**Finding a crystal with a given effective hole mass among crystals that contain magnesium**

We seek, among 9 crystals that contain magnesium, a crystal with an effective hole mass of 0.38 mₑ. A deviation of 0.01 mₑ is accepted. Each candidate is calculated separately with rev-vdW-DF2, using VASP. Each structure had first been relaxed with a different method, PBEsol.

Each candidate's band gap is available from earlier calculations. These values appear in the table that follows.

| candidate | structure | band gap (eV) |
|---|---|---|
| MgGa2Te2Se2 | C2 | 1.44 |
| Mg2ZnCdTe4 | Pm | 1.45 |
| NaMgVO4 | Cmcm | 3.59 |
| MgGa2Se4 | I-4 | 1.87 |
| MgZn2CdTe4 | Pm | 0.99 |
| MgGa2Te3Se | P1 | 1.49 |
| MgGa2TeSe3 | P1 | 1.61 |
| Mg3CdTe4 | Pm | 1.80 |
| MgGa2Te4 | I-4 | 1.32 |

For crystals that contain magnesium, earlier results indicate that the band gap and the effective hole mass tend to rise together. This informs which candidate to try.

A first calculation, for MgGa2TeSe3, gives an effective hole mass of 0.34 mₑ.

The value is too low. A larger band gap is called for, so MgGa2Se4 comes next (1.87 eV). The result is 0.38 mₑ.

With this result the target is met. The search ends here.